Which share of N replaced by C yields a distance to the site's neighbours of 1.9289 Å (within 0.0010 Å) for Ti3Sn3N8 (P-6)? We answer with MACE-MPA-0 calculations in MACE. Only 0, 4.17, 6.25 and 12.5 % are available as settings for the runs.

The search begins at 0 %, which gives 1.9042 Å. The first run uses the extreme setting and gives a value that is too low. Only settings on one side remain, so the search moves to 6.25 %, which gives 1.9231 Å. The last step went the right way but not far enough, so we go on to 12.5 %. It gives 1.9285 Å. The run at 12.5 % gives 1.9285 Å and meets the target.